**Search for a target volume per atom among crystals of space group Cm that contain nickel**

Which of 12 crystals of space group Cm that contain nickel has a volume per atom of 11.53 Å³, within 0.20 Å³? Candidates are calculated one at a time with PET-OMat-S in UPET. For all candidates the mean atomic mass is known in advance. The values are:

```
candidate	mean atomic mass (u)
FeCo3Ni	58.3
AlCoNi	48.2
MnCo2NiB2	42.2
Co2Ni3Cu2	60.1
Ni3SiSn3	80.0
Ni3CuSn2Bi	98.0
Ni5Pd3Si8	52.3
Al2NiCu	44.1
Co4Ni2PtIrSi8	60.3
Ni2SbAs	78.5
Al4Ni4CuIr	59.8
Fe3CoNi3	57.5
```

Among crystals of space group Cm that contain nickel, a higher mean atomic mass has mostly gone together with a larger volume per atom in earlier results, and the choice was made accordingly.

The first candidate is Ni3CuSn2Bi, with a volume per atom of 17.52 Å³. Since the value is too high, the next candidate should have a lower mean atomic mass. Co4Ni2PtIrSi8 (60.3 u) is chosen and gives 12.71 Å³. A straight line through the last two results puts the target at a mean atomic mass of about 51.1 u. Of the crystals left, Ni5Pd3Si8 comes nearest, at 52.3 u, and gives 13.25 Å³. This result for Ni5Pd3Si8 does not follow the rule of thumb, as it is further from the target. Other factors besides mean atomic mass must matter. Because the result is too high, MnCo2NiB2 is calculated next, as its mean atomic mass of 42.2 u is lower. It gives 8.87 Å³. From the last two results, a linear estimate gives roughly 48.3 u for the mean atomic mass. The candidate left that comes nearest is AlCoNi (48.2 u). It gives 11.59 Å³. This crystal is therefore the one that was looked for.